At which pressure does the minimum direct gap of MoS2 (P6_3/mmc) come to 1.728 eV, within 0.004 eV? This is determined below with LDA (VWN) in FLEUR. The crystal structures had previously been relaxed with PBE+D3(BJ). The settings considered here are restricted to 0, 1.5, 3 and 4.5 GPa.

At 0 GPa, a value of 1.698 eV is obtained.

The first calculation used the setting at one end of the range and gave a value below the target. The search was accordingly restricted to the remaining side, where 1.5 GPa yielded 1.726 eV. The target is thus reached within the tolerance, and the search was completed after two runs.